Which of 12 films that contain germanium has a work function of 4.67 eV, within 0.03 eV? We calculate the work function of one candidate at a time with LDA in GPAW.

The table below shows the mean nearest-neighbour distance of every candidate, taken from earlier calculations.

```
candidate,crystal structure,film,mean nearest-neighbour distance (Å)
RuGe(001),P2_13,7.2 Å,2.442
Si3Ge2C(11-20),P3m1,5.4 Å,2.138
Si2GeC(100),Pmn2_1,5.0 Å,1.987
HfTiGe2(010),Amm2,5.6 Å,2.639
PtGe(001),Pnma,9.1 Å,2.466
LuAuGe(11-20),P6_3mc,4.3 Å,2.712
ScRuGe(10-10),P-62m,17.8 Å,2.545
MoSiGe(001),–,"8 Å, Ge at the surface",2.579
NiGe(010),Pnma,5.1 Å,2.283
Si2Ge2SnC(100),Imm2,7.5 Å,2.065
TiSiGe(010),–,"8 Å, Ge at the surface",2.520
ZrTiSi3Ge(100),C2,4.3 Å,2.480
```

Earlier data on films that contain germanium suggest that the mean nearest-neighbour distance and the work function move apart: a larger mean nearest-neighbour distance mostly comes with a smaller work function. The choice of candidates follows this.

For Si2GeC(100), the first candidate, the calculation returns 5.04 eV.

To bring the value down, we try NiGe(010), with a mean nearest-neighbour distance of 2.283 Å, which is larger. It returns 4.80 eV.

A linear estimate places the target at a mean nearest-neighbour distance of about 2.443 Å. The candidate nearest to that is RuGe(001), at 2.442 Å, and it gives 4.93 eV.

The value for RuGe(001) moves the wrong way. Other factors besides the mean nearest-neighbour distance are at work, so we keep searching. To bring the value down, we try HfTiGe2(010), with a mean nearest-neighbour distance of 2.639 Å, which is larger. It returns 4.31 eV.

On a straight line, the target sits at a mean nearest-neighbour distance around 2.525 Å. We pick TiSiGe(010), whose mean nearest-neighbour distance of 2.520 Å comes closest, and obtain 4.69 eV.

That matches the target of 4.67 eV, and the search ends after five runs.